Finding the share of Sc replaced by Y at which ScB2 (P6/mmm) reaches a target mean nearest-neighbour distance

Using Quantum ESPRESSO with PBEsol, the search determines the share of Sc replaced by Y at which the mean nearest-neighbour distance of ScB2 (P6/mmm) equals 2.045 Å, within a tolerance of 0.002 Å. Runs are possible only at the following settings: 0, 25, 50, 75 and 100 %.

At 0 %, the starting point, the result is 2.039 Å. With the starting setting at the edge of what is available and its result below the target, the search can only proceed in one direction. It moves to 50 %, where the calculation returns 2.072 Å.

With the target enclosed by the runs at 0 % and 50 %, a setting in between, 25 %, is chosen next. It gives 2.044 Å. The value is close enough to the target, and the workflow ends the search at this point.